The biaxial strain in the (0001) plane needed for a given density of Si3Ge6Sn5 (R3m)

For Si3Ge6Sn5 (R3m), the task is to find the biaxial strain in the (0001) plane at which the density comes to 5.038 g/cm³, give or take 0.004 g/cm³. The runs were done with GFN1-xTB in tblite. Since the calculations can only be done at -1.5, -1, -0.5 and 0 %, the question really comes down to which of these settings gets closest.

Starting at −1 %, the value is 5.008 g/cm³.

The current result is too low, and stretching a crystal usually lowers its density. Putting those two together, the next setting to try was −1.5 %. It gave 5.039 g/cm³. This result is within the tolerance, which ends the search.